# Pt (fcc): setting the Young's modulus through the choice of share of Pt replaced by Ag

To find the share of Pt replaced by Ag at which Pt (fcc) has a Young's modulus of 95.1 GPa (within 5.0 GPa), I ran a series of PBEsol calculations in VASP 6.6.1. It should be said that the calculations are restricted to 25, 50, 75 and 100 %.

At 25 %, the calculation gives 203.5 GPa. With the first run at the end of the available range giving a value that is too high, all remaining settings lie on one side of it. Of these, 75 % is tried next and gives 118.8 GPa.

Drawing a straight line through the two most recent points puts the target near 89 %, so the next run is at 100 %, the closest setting available, and it yields 97.1 GPa. With the result inside the tolerance, the search stops at this point.

For completeness, the runs are listed here in the order in which they were done.

| share replaced (%) | Young's modulus (GPa) |
|---|---|
| 25 | 203.5 |
| 75 | 118.8 |
| 100 | 97.1 |